Matching a target bulk modulus within a set of crystals that contain niobium

Here the search is over 9 crystals that contain niobium for a bulk modulus of 358 GPa, allowing 10 GPa. The calculations are done one at a time with LDA in VASP. Earlier calculations give the volume per atom for every candidate, listed below.

```
candidate	structure	volume per atom (Å³)
TaNbBi2	Imm2	22.0
TaNb3C4	Pm-3m	10.9
TaNbC2	P4/mmm	10.8
NbCoRuMo	Pmmm	13.8
NbNiWMo	F-43m	14.6
Ba2TiNbS6	P-3m1	21.7
NaNbSeS	P-6m2	18.1
TaNb	CsCl type	17.4
NbN	NiAs type	10.5
```

Among crystals that contain niobium, the earlier results show a trend: a larger volume per atom mostly comes with a lower bulk modulus. This tells us where to look. The first candidate is NbCoRuMo, with a bulk modulus of 280 GPa. This is too low. Going to a smaller volume per atom leads to TaNbC2, at 10.8 Å³, which gives 362 GPa. That is within tolerance, so this crystal is the answer to the search.